The question is which of 12 aluminium-doped crystals reaches a maximum gap near the Fermi level of 2.5 eV, to within 0.1 eV. Each candidate is calculated in turn using r2SCAN+D3(BJ) in VASP. The distance to the site's neighbours of each candidate is known from earlier calculations and is listed in the table below.

```json
[
  {"candidate": "PtSnSe2S2", "crystal structure": "P2/m", "defect": "Al-doped, cell of 24 atoms", "mean distance to neighbours (Å)": 2.5225},
  {"candidate": "SiH", "crystal structure": "P-3m1", "defect": "Al-doped, cell of 36 atoms", "mean distance to neighbours (Å)": 1.5858},
  {"candidate": "Ga3InSe3S", "crystal structure": "P3m1", "defect": "Al-doped, cell of 32 atoms", "mean distance to neighbours (Å)": 2.4166},
  {"candidate": "ZrSnSe3S", "crystal structure": "P3m1", "defect": "Al-doped, cell of 24 atoms", "mean distance to neighbours (Å)": 2.5839},
  {"candidate": "As2Te3", "crystal structure": "C2/m", "defect": "Al-doped, cell of 30 atoms", "mean distance to neighbours (Å)": 2.6991},
  {"candidate": "Ga3InSe4", "crystal structure": "P3m1", "defect": "Al-doped, cell of 32 atoms", "mean distance to neighbours (Å)": 2.4338},
  {"candidate": "Zr2Sn2SeS7", "crystal structure": "P3m1", "defect": "Al-doped, cell of 36 atoms", "mean distance to neighbours (Å)": 2.4500},
  {"candidate": "GeSiC2", "crystal structure": "P-6m2", "defect": "Al-doped, cell of 36 atoms", "mean distance to neighbours (Å)": 1.8922},
  {"candidate": "MgZnCl4", "crystal structure": "P-4m2", "defect": "Al-doped, cell of 24 atoms", "mean distance to neighbours (Å)": 2.4007},
  {"candidate": "SnSe2", "crystal structure": "CdI2 type", "defect": "Al-doped, cell of 27 atoms", "mean distance to neighbours (Å)": 2.5959},
  {"candidate": "ZnCdH4O4", "crystal structure": "P2/m", "defect": "Al-doped, cell of 40 atoms", "mean distance to neighbours (Å)": 1.9251},
  {"candidate": "Sn2SeS3", "crystal structure": "P3m1", "defect": "Al-doped, cell of 24 atoms", "mean distance to neighbours (Å)": 2.4666}
]
```

The next candidate was chosen using a trend from earlier results for aluminium-doped crystals: a larger distance to the site's neighbours mostly goes with a smaller maximum gap near the Fermi level. The first calculation, for Al-doped Ga3InSe3S, gives 1.2 eV. The value lies below the target. The next candidate, Al-doped ZnCdH4O4, has a smaller distance to the site's neighbours of 1.9251 Å and gives 2.5 eV. The result matches the target of 2.5 eV within the tolerance, so this crystal is the one sought.